We calculate the mean nearest-neighbour distance of Zn2HgSe3 (Imm2) with MACE-MPA-0 in MACE at several values of the share of Zn replaced by Mg, and stop when it reaches 2.617 Å within 0.005 Å. At present the workflow accepts just the settings 0, 25, 50, 75 and 100 %.

The first result is 2.547 Å, at 50 %.

Too low so far. To learn which way to go, we add a run at 75 %, which gives 2.573 Å.

We move in the right direction but fall short, so the next run is at 100 %, further on. It yields 2.618 Å.

This falls within the tolerance, which completes the search in three runs.

By interpolation, the setting for exactly 2.617 Å is about 99.4 %.